For NaSbTe2 (R-3m), the strain along [0001] under uniaxial stress is sought at which the volume per atom comes to 32.422 Å³ (within 0.010 Å³). Calculations with CHGNet 0.3.0 in the chgnet package were used for this. Only a fixed set of settings can be used for the runs, namely 0, +1.2, +2.4 and +3.6 %.

A first calculation was made at +2.4 %, giving 32.291 Å³. The value so far is too low. Since stretching a crystal usually gives it more volume, the next run uses +3.6 %, which gives 32.426 Å³. The target of 32.422 Å³ is thus met within tolerance, and the search stops here.